Selection of a crystal by effective electron mass from crystals that contain zinc

Which of 10 crystals that contain zinc has an effective electron mass of 0.39 mₑ, within 0.02 mₑ? To answer this, PBEsol calculations in VASP were run for one candidate at a time. Earlier calculations had already given the minimum direct gap for every candidate. These values are shown in the table.

| candidate | structure | minimum direct gap (eV) |
|---|---|---|
| MgZn6O7 | R3m | 0.779 |
| Zn5HgTe5S | Cm | 0.461 |
| Rb4ZnHgCl8 | Pm | 3.083 |
| Zn4Te3Se | P-4m2 | 1.061 |
| CaZn2Cd3S6 | P3m1 | 1.384 |
| ZnSnO3 | R32 | 1.198 |
| Sr2ZnP2 | I4/mmm | 0.889 |
| ZnAl4CdO8 | Cm | 1.984 |
| ZnCdSi2S6 | R3 | 1.510 |
| MgZn3S4 | I-42m | 2.347 |

Earlier results for crystals that contain zinc showed that those with a larger minimum direct gap mostly had a larger effective electron mass. This trend guided the choice of candidates.

For ZnSnO3, the first candidate, the result was 0.18 mₑ. Since the value fell short of the target, MgZn3S4 was chosen for its larger minimum direct gap of 2.347 eV. Its result was 0.19 mₑ. The result lay below the target. The next candidate, Rb4ZnHgCl8, had a larger minimum direct gap (3.083 eV) and gave 0.76 mₑ. Across three runs, the closest result was 0.19 mₑ, obtained for MgZn3S4. The search rule and these results indicated that the wanted crystal should have a minimum direct gap between 2.347 eV and 3.083 eV. None of the untried candidates fell between these values, so the search ended without a match.